This section describes a search among 10 crystals of space group C2/m for a formation energy of -2.09 eV/atom, allowing 0.08 eV/atom. Candidates are calculated one at a time with PBEsol in GPAW.

The table below gives the mean atomic mass of each candidate, which is known beforehand.

```
candidate,mean atomic mass (u)
TiNbGa6,69.89
Rh5Ru,102.60
Co2NiSi6,38.34
Zr5TiN6,49.00
ScAlSb2O6,41.15
Ge2Sn,87.99
MnFeCo2Ni4,57.93
Ta5MoC6,89.40
Rb6Br5Cl,78.98
Ni2Cu3,61.60
```

Earlier results for crystals of space group C2/m show that those with a higher mean atomic mass mostly have a higher formation energy. We use this to guide the choice among the candidates.

The search opens with Rh5Ru, which gives 0.01 eV/atom. The result lies above the target, and we therefore turn to a crystal with a lower mean atomic mass: Zr5TiN6, whose mean atomic mass is 49.00 u. It gives -1.92 eV/atom. If the value changed linearly with the mean atomic mass, the target would lie at about 44.28 u. Of the candidates still open, ScAlSb2O6 (41.15 u) is the closest, and it gives -2.07 eV/atom. With this value inside the tolerance, the search is complete after three runs, and this crystal is the one sought.